This section determines the biaxial strain in the (0001) plane that brings the volume per atom of Ba2LaTaO6 (R-3) to 16.705 Å³ within 0.030 Å³. The calculations use SevenNet-l3i5 in SevenNet 0.13.0. We can run the calculation only at 0, +1, +2 and +3 %.

We start the search at 0 %, which gives 16.597 Å³. So far the value is too low. Given that stretching a crystal usually gives it more volume, the search turns to +2 %, where the calculation yields 16.966 Å³.

The last two runs, joined by a straight line, point to roughly +0.6 %. We choose +1 %, the nearest available setting, and find 16.771 Å³. Both 0 % and +1 %, two adjacent settings, miss the tolerance, although their results enclose the target 16.705 Å³. The best available choice is +1 %, with 16.771 Å³. Linear interpolation between the two results gives about +0.6 % as the point where the target lies.